# Adjusting share of S replaced by Te to reach a target bulk modulus in PbS (rock salt)

Goal: find the share of S replaced by Te at which the bulk modulus of PbS (rock salt) equals 46.96 GPa to within 0.60 GPa. Method: PBEsol calculations in VASP. The available settings are 0, 25, 50, 75 and 100 %. Values between them cannot be run.

The first setting tried is 25 %, which gives 56.14 GPa. Too high. A single run does not say which way to change the setting, so the next run is at 75 %. It gives 48.09 GPa.

That was a step in the right direction, though not far enough. At 100 %, further on, the result is 45.01 GPa. Settings 75 % and 100 % bracket the target of 46.96 GPa, yet both results lie outside the tolerance, and no setting exists between them. The best available result is therefore 48.09 GPa, obtained with 75 %. Drawing a straight line between the two results gives about 84 % as the point where the target would be reached.